### Finding the strain along [0001] under uniaxial stress for a set density in In6SbAs5 (P3m1)

Runs with PBE+D3(BJ) in CP2K determine the strain along [0001] under uniaxial stress at which In6SbAs5 (P3m1) has a density of 5.577 g/cm³, within 0.004 g/cm³. Runs are possible at -3, -2, -1 and 0 % only.

The initial setting is -2 %, and the result is 5.551 g/cm³. The current value is too low. It is known that stretching a crystal usually lowers its density. This points the search to -3 %, and the run there gives 5.579 g/cm³. This result is close enough to 5.577 g/cm³, and the search ends after two runs. The runs, interpolated, reach exactly 5.577 g/cm³ at about -2.93 %.